Looking through crystals of three elements for the right band gap

Here is the search for a band gap of 2.16 eV, within 0.10 eV, among 10 crystals of three elements. Each candidate was calculated in turn with rSCAN in GPAW. The crystal structures were relaxed with PBEsol before these calculations. The mean atomic mass was already known for every candidate, as listed below.

```
candidate  structure  mean atomic mass (u)
Sc2H2C         I-4m2                  20.8
SiGe3Pb2          Cm                 110.1
Si5PbN8        F-43m                  32.8
ScInN2          Pmmn                  46.9
YGa3N4          P3m1                  44.3
AlBN2           P3m1                  16.5
GaAlN2        P4/mmm                  31.2
Li8S3O         Pm-3m                  14.0
ScGaAs2         P3m1                  66.1
Si2GeC        Pmn2_1                  35.2
```

The guide here was a trend from earlier results for crystals of three elements, in which a higher mean atomic mass mostly comes with a smaller band gap. I started with ScGaAs2, which gave 1.07 eV. That is too low, so the next candidate needed a lower mean atomic mass: ScInN2, with 46.9 u. It gave 2.21 eV. That puts it within the tolerance, so I stopped the search with this crystal.